# TaNb2CN2 (Immm): mean nearest-neighbour distance against biaxial strain in the (001) plane

This section determines, by PBEsol calculations in VASP 6.6.1, the biaxial strain in the (001) plane that brings the mean nearest-neighbour distance of TaNb2CN2 (Immm) to 2.1868 Å within 0.0010 Å. The set of permitted settings is restricted to -1.5, 0, +1.5 and +3 %.

A first calculation at -1.5 % returns 2.1616 Å. The setting +1.5 % is chosen next, since the value so far is too low and stretching a crystal usually moves its atoms apart. The calculation at +1.5 % gives 2.1827 Å.

The previous step did not go far enough, so the setting is moved on in the same direction, to +3 %. This gives 2.1869 Å. With this result the target of 2.1868 Å is reached within the tolerance, and the search stops.